We searched for the thickness of a film with (110) faces that brings the electron affinity of AlN (zinc blende) to 2.659 eV within 0.010 eV, using HSE06@PBE in GPAW 26.7.0. Prior to these runs, each structure was relaxed with PBEsol. We can run at 6.2, 7.7, 9.3 and 10.8 Å and at no other setting.

A first calculation at 9.3 Å yields 2.717 eV.

The value is too high. With only one point, the direction is unclear, so we try 7.7 Å, which gives 2.815 eV.

The last step went the wrong way, so the next run is at 10.8 Å, on the other side. It gives 2.663 eV.

The target, 2.659 eV, is met within tolerance, and the search ends.